Pressure required for a target band gap in K3Sb (Fm-3m)

The aim is the pressure at which K3Sb (Fm-3m) has a band gap of 2.26 eV, within 0.04 eV. Runs with HSE06@PBE in GPAW 26.7.0 are used to find it. The crystal structures were relaxed beforehand with LDA. The available settings are limited to 0, 1, 2, 3 and 4 GPa.

At 0 GPa, the first result is 1.81 eV.

Run one, at the end of the available range, fell short of the target. This left settings on a single side only. The next choice was 2 GPa, with a result of 2.26 eV.

The target of 2.26 eV is met within the tolerance, and the search is complete.